This part of the report searches for the strain along [100] under uniaxial stress that gives InAlN2 (P-4m2) a minimum direct gap of 1.57 eV, within 0.01 eV, based on calculations with r2SCAN+D3(BJ) in the unnamed plane-wave code. Only the settings 0, +1, +2 and +3 % were available for the runs.

The search begins at +3 %, where the result is 1.47 eV.
A value below the target was obtained in the first run, which used a setting at one end of the range. The search is therefore continued on the one remaining side, with +2 %. The result is 1.50 eV.
Drawing a straight line through the last two results, the target would be reached at about -0.3 %. The closest setting available is 0 %, and it gives 1.58 eV.
Since this result lies within the tolerance, the search was complete after three runs.